Choosing the biaxial strain in the (0001) plane that gives Mo4Te4Se3S (P3m1) a wanted volume per atom

This search concerns Mo4Te4Se3S (P3m1) and its volume per atom. The target is 21.53 Å³, with a tolerance of 0.05 Å³. The setting to vary is the biaxial strain in the (0001) plane, and the runs use LDA in CP2K 2026.2. Runs can be carried out at -1.6, -0.8, 0, +0.8 and +1.6 % and at no other settings.

At -1.6 %, the first run gives 21.26 Å³. At this point the value is too low. The relevant fact is that stretching a crystal usually gives it more volume. This points to 0 % as the next setting. The run gives 21.77 Å³. A straight line through the two latest runs suggests about -0.75 %. The run is made at -0.8 %, the closest available setting. It gives 21.51 Å³. This value is close enough to 21.53 Å³. The search ends after three runs.